**Volume per atom of SnPb7Se4S4 (Cmmm) as a function of biaxial strain in the (100) plane**

For SnPb7Se4S4 (Cmmm), the biaxial strain in the (100) plane is varied until the volume per atom lies within 0.03 Å³ of 26.32 Å³. The volume per atom at each setting is calculated with PBEsol in VASP. Runs are available only at -1.5, -1, -0.5 and 0 %.

The search starts at 0 %, where the value is 26.83 Å³.

The last result is too high. Given that stretching a crystal usually gives it more volume, the search continues with -0.5 %. The result there is 26.66 Å³.

A straight line through the last two runs reaches the target at about -1.50 %. The nearest available setting, -1.5 %, gives 26.32 Å³.

The result matches the target of 26.32 Å³ within the tolerance, so the search stops after three runs.